Screening films that contain tellurium for a wanted ionisation energy

We have 11 films that contain tellurium and want the one whose ionisation energy is 4.373 eV, within 0.030 eV. Each candidate gets its own r2SCAN calculation in VASP 6.6.1, one after another. Earlier calculations provide the band gap for all of the candidates, collected in this table:

| candidate | crystal structure | film | band gap (eV) |
|---|---|---|---|
| Zn5TeSe2S2(100) | Imm2 | 4.0 Å | 2.3 |
| SnPbTeSe(100) | P4/nmm | 6.6 Å | 0.4 |
| Cd3TeSeS(100) | Imm2 | 4.4 Å | 2.0 |
| ZnCdHgTe3(11-20) | P3m1 | 4.5 Å | 2.1 |
| ZnCdTe2(11-20) | P3m1 | 4.4 Å | 2.9 |
| Cd4TeSeS2(010) | Cm | 10.7 Å | 1.8 |
| Ge2TeSe(11-20) | R3m | 4.1 Å | 1.0 |
| MgZnTe2(11-20) | P3m1 | 8.8 Å | 2.8 |
| Mg3ZnCd2Te6(010) | Cm | 13.6 Å | 2.3 |
| Hg5TeSe4(100) | I-4m2 | 4.4 Å | 1.2 |
| ZnHgTeSe(11-20) | R3m | 6.5 Å | 1.3 |

So, going by earlier results for films that contain tellurium, a larger band gap mostly means a higher ionisation energy, and that is how the candidate is chosen.

The first candidate is MgZnTe2(11-20), with an ionisation energy of 5.866 eV. We're above the target, so we pick SnPbTeSe(100), whose band gap of 0.4 eV is smaller. That gives 4.362 eV. So the search stops here, since this crystal is the one we were after, found after two runs.